Search for a given maximum zone-centre phonon frequency without LO shift among crystals that contain lanthanum

For 11 crystals that contain lanthanum, the maximum zone-centre phonon frequency without LO shift is calculated successively with PBEsol in VASP until one is found with a value of 766.16 cm⁻¹, within 20.00 cm⁻¹. Earlier calculations provide the mean nearest-neighbour distance of each candidate, as listed in the following table.

```
candidate	mean nearest-neighbour distance (Å)
LiLa2Rh2 (P4/mbm)	2.88
LaCN2Cl (P2_1/m)	1.84
LaAlAsP (P3m1)	2.55
CaLa2S4 (I-42d)	2.87
K2LaAgCl6 (Fm-3m)	2.88
La4O (Pm-3m)	2.76
LaYS3 (P3m1)	2.76
LaYSi (I4/mmm)	3.06
K3LaBr6 (Fm-3m)	3.16
Ba2LaTaO6 (C2/m)	2.18
LaAgSeO (P3m1)	2.43
```

In crystals that contain lanthanum, a larger mean nearest-neighbour distance has usually been associated with a lower maximum zone-centre phonon frequency without LO shift. This observation, limited to crystals that contain lanthanum, guides the order in which candidates are examined.

Starting with LaYS3, the calculated maximum zone-centre phonon frequency without LO shift amounts to 288.23 cm⁻¹.

The value lies below the target. The next candidate is therefore LaAgSeO, with a smaller mean nearest-neighbour distance of 2.43 Å, and its calculation yields 296.89 cm⁻¹.

Because this value is below the target, the next calculation concerns Ba2LaTaO6, whose mean nearest-neighbour distance is smaller, at 2.18 Å. It returns 772.63 cm⁻¹.

The result matches the target of 766.16 cm⁻¹, so this crystal is the one sought, found after three runs.